I wanted to know at which thickness of a film with (001) faces the mean nearest-neighbour distance of SrF2 (Pnma) would come to 2.40 Å, within 0.01 Å. This was worked out with PET-MAD-S 1.6 calculations in UPET. Calculations could be done only for the settings 3.7, 7.4, 11.1 and 14.8 Å, and no values between or beyond these were available.

A first run was made at 3.7 Å. It gave 2.37 Å.

Since the first run had been at the end of the available settings and its value was too low, the remaining candidates all lay on one side. Running 11.1 Å next gave 2.42 Å.

With the target between the results at 3.7 Å and 11.1 Å, the next setting was 7.4 Å, between those two. The run gave 2.40 Å.

As this was close enough to 2.40 Å, the search was finished.